Among 12 crystals of space group Amm2, we look for one with a transverse speed of sound of 4.71 km/s ± 0.10 km/s. Candidates are calculated one by one with PET-OMat-S in UPET 0.3.1.

For all candidates, the mean atomic mass is already available:

```json
[
  {"candidate": "TiTaNb2Rh4", "mean atomic mass (u)": 103},
  {"candidate": "HfWSi4", "mean atomic mass (u)": 79},
  {"candidate": "Ni3Ru7", "mean atomic mass (u)": 88},
  {"candidate": "TiNbAl3RhRu4", "mean atomic mass (u)": 73},
  {"candidate": "InAgSe2", "mean atomic mass (u)": 95},
  {"candidate": "Ti3Mn3InP", "mean atomic mass (u)": 57},
  {"candidate": "Ti3Nb2VN6", "mean atomic mass (u)": 39},
  {"candidate": "WMoSi3Ge", "mean atomic mass (u)": 73},
  {"candidate": "CoCu", "mean atomic mass (u)": 61},
  {"candidate": "TiMoSi3Ge", "mean atomic mass (u)": 50},
  {"candidate": "Si7Ge", "mean atomic mass (u)": 34},
  {"candidate": "Cd3CoSe2S2", "mean atomic mass (u)": 77}
]
```

The choice uses a trend from earlier results for crystals of space group Amm2: where the mean atomic mass is higher, the transverse speed of sound is mostly lower.

The first candidate is TiTaNb2Rh4. Its transverse speed of sound comes out as 2.54 km/s. Since the value is too low, the next candidate has a lower mean atomic mass: Ti3Mn3InP, with 57 u. Result: 2.84 km/s. The value falls short of the target, so the choice moves to a lower mean atomic mass. Si7Ge (34 u) gives 4.66 km/s. Si7Ge gives 4.66 km/s and meets the target. In all, three runs were needed.